The aim here is to find the biaxial strain in the (0001) plane at which the band gap of Si4SnC5 (P3m1) reaches 0.648 eV, within 0.010 eV. This is done with calculations using PBEsol in VASP. No settings other than -0.75, 0, +0.75 and +1.5 % can be used in the calculations.

The first run, at +0.75 %, gives 0.824 eV. This is too high, and one run alone does not show which way to go, so a second run is made at +1.5 %. It gives 0.899 eV.

Drawing a straight line through the last two results puts the target at about -1.01 %. The closest available setting is -0.75 %, and there the value is 0.647 eV. This result is close enough to the target of 0.648 eV, and the search stops after three runs.